This section asks which thickness of a hydrogen-capped film with (111) faces gives Ge (diamond) a minimum direct gap of 0.329 eV, within 0.010 eV, and answers it with PBEsol calculations in the unnamed plane-wave code. Calculations can be done at 9.8, 13.1, 16.4 and 19.7 Å and at no other setting.

At 9.8 Å, the first run gives 0.440 eV.

A value that is too high at the outermost setting leaves a single direction open. The search therefore continues with 16.4 Å and obtains 0.262 eV.

The results at 9.8 Å and 16.4 Å enclose the target. The next run is therefore at 13.1 Å, between them, and yields 0.331 eV.

The result lies close enough to 0.329 eV, so the search stops after three runs.